Screening crystals of the NiAs type for a target Fermi velocity

One candidate at a time, PBE calculations in GPAW give the Fermi velocity of 12 crystals of the NiAs type, until one reaches 7.561 ×10⁵ m/s within 0.200 ×10⁵ m/s. Values of the mean nearest-neighbour distance, known from earlier calculations, are available for every candidate:

<table>
<tr><th>candidate</th><th>mean nearest-neighbour distance (Å)</th></tr>
<tr><td>CuBi</td><td>2.730</td></tr>
<tr><td>PtGe</td><td>2.615</td></tr>
<tr><td>GaGe</td><td>2.745</td></tr>
<tr><td>CrAs</td><td>2.533</td></tr>
<tr><td>NiBi</td><td>2.684</td></tr>
<tr><td>IrSn</td><td>2.719</td></tr>
<tr><td>RuSi</td><td>2.437</td></tr>
<tr><td>SiSn</td><td>2.845</td></tr>
<tr><td>SnSe</td><td>3.049</td></tr>
<tr><td>SnP</td><td>2.816</td></tr>
<tr><td>PtSn</td><td>2.767</td></tr>
<tr><td>InSn</td><td>3.116</td></tr>
</table>

Earlier results for crystals of the NiAs type show that those with a larger mean nearest-neighbour distance mostly have a higher Fermi velocity. The search uses this to choose the next candidate.

For NiBi, the first candidate, the result is 5.863 ×10⁵ m/s. Too low. The next candidate, SnP, has a larger mean nearest-neighbour distance of 2.816 Å and gives 10.082 ×10⁵ m/s. A straight line through the last two results puts the target at a mean nearest-neighbour distance of about 2.737 Å. Of the remaining candidates, CuBi comes nearest, at 2.730 Å, and gives 8.600 ×10⁵ m/s. Linear estimate from the last two results: a mean nearest-neighbour distance of about 2.670 Å. Nearest candidate left: IrSn, with 2.719 Å, giving 7.626 ×10⁵ m/s. This crystal meets the target of 7.561 ×10⁵ m/s, found after four runs.